Goal: find, among 11 crystals of space group P4/mmm that contain platinum, a crystal whose electron mean free path at 300 K is 11 nm within 1 nm. Calculations use PBEsol in the unnamed plane-wave code, one candidate at a time.

Earlier calculations already give the Drude plasma energy of every candidate, listed below.

| candidate | Drude plasma energy (eV) |
|---|---|
| NbPtRu2 | 6.0 |
| PtWMo2 | 7.7 |
| Al3PtRu2 | 5.4 |
| AgPt5 | 6.1 |
| Pt3Ru | 7.1 |
| MgNbPt2 | 5.5 |
| Al2NiPt | 7.0 |
| Al3Ni2Pt | 6.6 |
| MgTaPt2 | 5.8 |
| Al2PtRu | 4.8 |
| PdPt | 7.8 |

Earlier results for crystals of space group P4/mmm that contain platinum show that those with a higher Drude plasma energy mostly have a shorter electron mean free path at 300 K. This guides the choice among the candidates.

First candidate: MgNbPt2, with an electron mean free path at 300 K of 18 nm. The result lies above the target, so the search moves to a higher Drude plasma energy. MgTaPt2, at 5.8 eV, gives 17 nm. A linear estimate from the last two results places the target near a Drude plasma energy of 7.6 eV. The closest remaining candidate is PtWMo2 (7.7 eV), which gives 5 nm. Below target, so the next pick is Pt3Ru, whose Drude plasma energy, 7.1 eV, is lower. Result: 6 nm. Since this falls short, a candidate with a lower Drude plasma energy is chosen: Al2NiPt (7.0 eV), which returns 11 nm. Close enough to 11 nm. This crystal is the one, found after five runs.